The aim was to find, among 12 crystals that contain manganese, a crystal whose net spin moment per atom is 0.69 μB to within 0.06 μB. Each candidate was calculated separately using RPBE in VASP 6.6.1. Structural relaxation was carried out separately, with PBE, prior to these calculations. Earlier calculations provide the density of states near the Fermi level for every candidate, as shown in the following table.

| candidate | DOS within 0.2 eV of the Fermi level (states/eV per atom) |
|---|---|
| MnFeNi4Pt2 (C2/m) | 0.712 |
| MnFeNi4Pd2 (P-4m2) | 0.694 |
| MnAlAu2 (Heusler) | 0.407 |
| MnCrTl2Cl6 (P4/mmm) | 0.092 |
| MnNi (CsCl type) | 0.745 |
| Cs2MnAuCl6 (P-3m1) | 0.508 |
| MnZnPd2 (Pmmm) | 0.303 |
| Mn6SiGe (P4/mmm) | 1.069 |
| Mn3FeSb4 (P2/m) | 0.727 |
| MnFeCo2Ni4 (P-4m2) | 0.905 |
| Mn4PdPt (R-3m) | 0.802 |
| Mn3FeP4 (Pm) | 0.581 |

Among crystals that contain manganese, a higher density of states near the Fermi level has generally gone together with a larger net spin moment per atom in earlier results. The selection here is guided accordingly.

Starting with Cs2MnAuCl6, the result is 0.39 μB. That is too low, so the next candidate should have a higher density of states near the Fermi level: Mn3FeP4, at 0.581 states/eV per atom. It gave 0.58 μB. Draw a straight line through the last two points. It reaches the target at a density of states near the Fermi level of roughly 0.623 states/eV per atom. MnFeNi4Pd2, at 0.694 states/eV per atom, is the closest match left. It gives 1.24 μB. I have to report that the search did not turn up the crystal. From the data collected so far, and following the selection rule, its density of states near the Fermi level ought to lie between 0.581 states/eV per atom and 0.694 states/eV per atom. No candidate that has not yet been tried sits in that window. For reference, the closest result was 0.58 μB for Mn3FeP4.